**The lattice parameter a of VB2 (P6/mmm) as a function of pressure: search for the target value**

For VB2 (P6/mmm), the pressure giving a lattice parameter a of 2.94 Å within 0.01 Å is located with PBEsol calculations in VASP 6.6.1. Runs are restricted to 0, 5, 10 and 15 GPa, and no other settings can be used.

The calculation at 10 GPa yields 2.96 Å.

It is known that pressure usually shortens the lattice parameters. With the current value too high, 15 GPa was therefore chosen next, and 2.94 Å was obtained.

The target of 2.94 Å is thus met within the tolerance, and the search is concluded after two runs.